Finding the pressure that gives KI (NiAs type) a target minimum direct gap

At what pressure does KI (NiAs type) reach a minimum direct gap of 4.824 eV, to within 0.020 eV? To find out, we run HSE06@PBE calculations in GPAW at several settings. We started from structures that had been relaxed with PBE. Only the following settings are available for runs: 0, 1, 2 and 3 GPa.

Running at 0 GPa first, we obtain 4.665 eV. With the first run at the end of the range already too low, every remaining candidate lies on one side. The workflow picks 1 GPa and obtains 4.827 eV. Since the value is within the tolerance, the workflow stops at this point.